## Selecting one of the crystals that contain tantalum by its density of states near the Fermi level

Which of 12 crystals that contain tantalum has a density of states near the Fermi level of 0.916 states/eV per atom, within 0.030 states/eV per atom? To answer this, we calculate the density of states near the Fermi level of one candidate after another with PBEsol in Elk 10.4.9. Before these calculations, the structures were relaxed with a different method, r2SCAN.

The table below gives the mean atomic mass of every candidate, which is known beforehand.

```
candidate          mean atomic mass (u)
TaCo2Cu (P4/mmm)                     91
TiTaSiGe (Pmm2)                      82
TaCo3Ru3W (P4mm)                    106
TaWSi2 (R-3m)                       105
TaSiSb (P4/nmm)                     110
TaCo2Ru (P4/mmm)                    100
TaW2Si3Ge3 (I4mm)                    95
TaAl3 (I4/mmm)                       65
TaVN2 (Amm2)                         65
TaWC2 (Pmm2)                         97
TaNb3C2N2 (Pmm2)                     64
TaSiAs (P4/nmm)                      95
```

Among crystals that contain tantalum, a higher mean atomic mass has mostly gone together with a higher density of states near the Fermi level in earlier results. We use this tendency to choose among the candidates.

The first calculation, for TaVN2, yields a density of states near the Fermi level of 0.110 states/eV per atom.

The value lies below the target, which points to a crystal with a higher mean atomic mass. For TaCo3Ru3W, with 106 u, the result is 0.902 states/eV per atom.

The value is within the tolerance of the target, and this crystal is the one sought.